We searched among 8 crystals of space group I4/mmm that contain carbon for one with a volume per atom of 7.1 Å³, within 0.4 Å³, calculating the volume per atom of one candidate at a time with PBE in the unnamed code.

For every candidate, the mean atomic mass had been known beforehand. The table below gave it.

| candidate | mean atomic mass (u) |
|---|---|
| IrC3 | 57 |
| RhC3 | 35 |
| B5C2 | 11 |
| ZrTi2C3 | 37 |
| NaEuC4 | 37 |
| SnC2 | 48 |
| Pt2C | 134 |
| NbC3 | 32 |

The choice was guided by earlier results for crystals of space group I4/mmm that contain carbon: among them, a higher mean atomic mass mostly came with a larger volume per atom. Starting with RhC3, we found a volume per atom of 8.6 Å³. The last value exceeded the target, so NbC3, with its lower mean atomic mass of 32 u, was calculated next, giving 9.0 Å³. The result for NbC3 moved away from the target, against the rule of thumb, so mean atomic mass was not all that counted. The search went on. Since the last result was too high, a candidate with a lower mean atomic mass was taken. For B5C2 (11 u), 7.1 Å³ was obtained. With the value inside the tolerance around the target of 7.1 Å³, this crystal was the answer, found after three runs.